**Picking a crystal from crystals that contain arsenic to match a set estimated Vickers hardness**

I search 11 crystals that contain arsenic for an estimated Vickers hardness of 4.2 GPa, allowing 0.1 GPa. One candidate at a time, I compute the estimated Vickers hardness with GFN1-xTB in tblite 0.8.0.

For each candidate I already know the volume per atom from earlier calculations:

```
candidate,structure,volume per atom (Å³)
Al3Ga3AsP5,P1,21.99
GaIn4As2P3,R3m,25.95
Al3As2P,Cmc2_1,21.49
Al2In3AsP4,Cm,24.03
Al7AsP6,R3m,21.48
Al3Ga3AsP5,Cm,21.99
B6SbAsP4,C222,12.84
Al2InAsP2,Imm2,23.12
Al3BAsP3,Pmm2,19.00
Al3As2P,P3m1,21.51
Al4Ga3As3P4,R3m,22.05
```

I choose using a trend from earlier results for crystals that contain arsenic: where the volume per atom is larger, the estimated Vickers hardness is mostly lower.

For Al3Ga3AsP5 (P1), my first candidate, I obtain 5.4 GPa. The value is too high, so the next candidate is Al4Ga3As3P4, with a larger volume per atom of 22.05 Å³. It yields 5.2 GPa. Too high. I move to a larger volume per atom and choose Al2InAsP2 (23.12 Å³), which gives 4.2 GPa. That matches the target of 4.2 GPa within the tolerance, so I stop here.